# On the biaxial strain in the (001) plane at which Fe3Ni4Hg (Pmmm) attains a set density

Target: a density of 10.080 g/cm³ for Fe3Ni4Hg (Pmmm), within 0.007 g/cm³, reached by adjusting the biaxial strain in the (001) plane. Each run is a PBE calculation in VASP 6.6.1. Runs are restricted to the settings -0.8, 0, +0.8 and +1.6 %.

The search begins at 0 %, which gives 10.029 g/cm³. So far the result is too low. It is known that stretching a crystal usually lowers its density. The next setting was therefore −0.8 %, which gave 10.080 g/cm³. This result lies within the tolerance, so no further runs are needed. Total: two runs.